The question was which of these 10 crystals that contain zinc has a maximum zone-centre phonon frequency without LO shift of 262.7 cm⁻¹, give or take 7.0 cm⁻¹. I ran the candidates one by one with Stillinger-Weber in LAMMPS. The table lists the volume per atom of every candidate. These values come from earlier calculations.

```
candidate,structure,volume per atom (Å³)
Zn4HgTe2Se3,R3m,25.77
Zn3Te2Se,P6_3mc,26.48
ZnCd2Hg3Te6,Cm,32.85
ZnCd4Te4Se,R3m,31.47
ZnHg3Te4,Amm2,32.28
Zn4Hg2Te3Se3,P3m1,27.04
Zn2Hg2Te3Se,Pm,29.53
ZnCd6S7,I-4m2,24.02
Zn2HgTe3,P3m1,30.04
ZnCdHgS3,Cm,23.11
```

I chose by volume per atom. In earlier results for crystals that contain zinc, crystals with a larger volume per atom mostly have a lower maximum zone-centre phonon frequency without LO shift. First up was Zn2Hg2Te3Se. The result was 282.5 cm⁻¹. The result was above the target. So I went to a larger volume per atom and chose Zn2HgTe3 (30.04 Å³). That gave 271.3 cm⁻¹. That is too high, so I picked a crystal with a larger volume per atom: ZnCd4Te4Se, at 31.47 Å³. It gave 264.1 cm⁻¹. That matches 262.7 cm⁻¹ within the tolerance. This is the one. It took three runs.